Goal: a density of 5.605 g/cm³ for CdSe (zinc blende), within 0.007 g/cm³, by varying the biaxial strain in the (110) plane. All runs use PET-OMAD-S in UPET 0.3.1. Calculations can be run at 0, +0.8, +1.6 and +2.4 % and at no other settings.

A first run at 0 % yields 5.646 g/cm³. The current value is too high. Since stretching a crystal usually lowers its density, the next run uses +0.8 %, which gives 5.601 g/cm³. This meets the target 5.605 g/cm³ within the tolerance. The search ends here, after two runs. Interpolation between the runs puts an exact 5.605 g/cm³ at about +0.729 %.